## Tuning the minimum direct gap of W3MoO12 (P4) by biaxial strain in the (001) plane

This memo reports a search for the biaxial strain in the (001) plane at which W3MoO12 (P4) has a minimum direct gap of 0.852 eV, to within 0.007 eV. All runs use PBEsol in VASP. Runs are available only at -1.5, -1, -0.5 and 0 %.

First, at -1 %: 0.808 eV. The result falls short of the target, and a single run cannot tell which way to move. At -1.5 %, the second run gives 0.854 eV. That is within tolerance of the target, so the search stops here.